Question: which of 12 crystals of four elements has a formation energy of −0.818 eV/atom, within 0.080 eV/atom? We calculate the formation energy with revTPSS in VASP 6.6.1, one candidate at a time.

Each candidate with its mean atomic mass, which we already have:

```json
[
  {"candidate": "Sc3AlInN5", "structure": "R3m", "mean atomic mass (u)": 34.7},
  {"candidate": "Mg2ZrTiO6", "structure": "P4/mmm", "mean atomic mass (u)": 28.4},
  {"candidate": "LaScAl2O6", "structure": "P-3m1", "mean atomic mass (u)": 33.4},
  {"candidate": "HfTiCN", "structure": "R3m", "mean atomic mass (u)": 63.1},
  {"candidate": "Nb4Fe4SbAs3", "structure": "P-43m", "mean atomic mass (u)": 78.5},
  {"candidate": "Cs2Tl2Br3Cl3", "structure": "Fmm2", "mean atomic mass (u)": 102.1},
  {"candidate": "CdCuSnO3", "structure": "Pmm2", "mean atomic mass (u)": 57.1},
  {"candidate": "Ca3Ag3As2P", "structure": "P-62m", "mean atomic mass (u)": 69.4},
  {"candidate": "ZrTiSiGe", "structure": "Pmmm", "mean atomic mass (u)": 60.0},
  {"candidate": "PtGeTeS", "structure": "R3m", "mean atomic mass (u)": 106.8},
  {"candidate": "AlB2PN2", "structure": "I-4m2", "mean atomic mass (u)": 17.9},
  {"candidate": "Zn2CdHg2S5", "structure": "Imm2", "mean atomic mass (u)": 80.5}
]
```

In earlier results for crystals of four elements, mean atomic mass and formation energy mostly rise together: a higher mean atomic mass, a higher formation energy. That tells us where to look.

PtGeTeS first. Its formation energy is −0.032 eV/atom. Too high. So next a crystal with a lower mean atomic mass: Zn2CdHg2S5, whose mean atomic mass is 80.5 u. It gives −0.420 eV/atom. Join the last two results with a straight line and the target falls at a mean atomic mass near 53.5 u. We take CdCuSnO3, with 57.1 u, and get −0.803 eV/atom. That matches the target of −0.818 eV/atom, so this crystal is the one, found after three runs.